## Tuning the minimum direct gap of Mo2SeS3 (single layer) by biaxial strain in its plane

Using VASP with r2SCAN, I looked for the biaxial strain in its plane at which the minimum direct gap of Mo2SeS3 (single layer) came to 1.842 eV, allowing a deviation of 0.020 eV. The calculations could only be run at -2.4, -1.2, 0, +1.2 and +2.4 %.

The starting point was 0 %, and the run there gave 1.703 eV. Too low, and one point was not enough to know the direction. A second run at -1.2 % gave 1.833 eV. That matched the target of 1.842 eV within the tolerance, so I stopped.